The aim is to find the pressure at which PtBi (NiAs type) has a lattice parameter c of 5.4401 Å, within 0.0030 Å. Method: PET-OMAD-S in UPET 0.3.1. The available settings are 0, 1.5, 3 and 4.5 GPa, and no others can be run.

At 3 GPa the result is 5.4567 Å.

4.5 GPa comes next, because pressure usually shortens the lattice parameters and the value so far is too high. It gives 5.4404 Å.

This is within the tolerance of the target, so the search ends.